Task: find which of 10 crystals of space group C2 has a density of 9.7 g/cm³, within 0.3 g/cm³. Density calculated one candidate at a time with PBE in VASP.

Listed below: candidates and mean atomic mass (known beforehand).

| candidate | mean atomic mass (u) |
|---|---|
| Al2B3P5 | 24.13 |
| LiF | 12.97 |
| Al11Cu5 | 38.41 |
| Mo6H | 82.39 |
| NaOs2 | 134.48 |
| Si2GeO6 | 24.98 |
| B3P | 15.85 |
| AlN | 20.49 |
| Al5As | 34.97 |
| SrO | 51.81 |

Previous results for crystals of space group C2: higher mean atomic mass, mostly higher density. Used to order the candidates.

1. The first candidate, B3P, gives 2.9 g/cm³.
2. To bring the result up, Mo6H is calculated next, with a higher mean atomic mass of 82.39 u. It gives 9.8 g/cm³.

That meets the target of 9.7 g/cm³, so this crystal is the one looked for. Stopped after two runs.